The question here is at which share of As replaced by P the band gap of AlAs (wurtzite) reaches 1.637 eV, within 0.002 eV. I answered it with PBEsol calculations in GPAW with local orbitals. I should say that runs are possible at 0, 25, 50, 75 and 100 % and at nothing in between.

The first setting tried was 75 %, and it gave 1.731 eV. That is too high, and from one run alone it isn't clear which way to go, so the second run was at 50 %. It gave 1.673 eV. Drawing a straight line through the last two results puts the target at roughly 34 %. The closest setting I could use was 25 %, and it gave 1.642 eV. The direction was right, but the step was too small. The next run, at 0 %, gave 1.636 eV. That meets the target within the tolerance, so there was no need to go further. In all, the search used four runs. Interpolating between the runs, exactly 1.637 eV would be reached at about 4.2 %.